**Finding the biaxial strain in the (001) plane that gives PHF2 (P2_12_12_1) a chosen density**

Target: a density of 2.46 g/cm³ ± 0.01 g/cm³ for PHF2 (P2_12_12_1). Setting varied: biaxial strain in the (001) plane. Method: r2SCAN+D3(BJ), run in VASP. Runs are possible only at the following settings: -2, -1, 0, +1 and +2 %.

Starting at 0 %, the result is 2.38 g/cm³. The result so far is too low. As stretching a crystal usually lowers its density, the search moves to -1 %, which yields 2.42 g/cm³.

A linear estimate from the last two runs gives about -2.0 %. The next run uses the nearest setting, -2 %, and gives 2.47 g/cm³. This lies within the tolerance of the target, so no further run is needed. Total: three runs.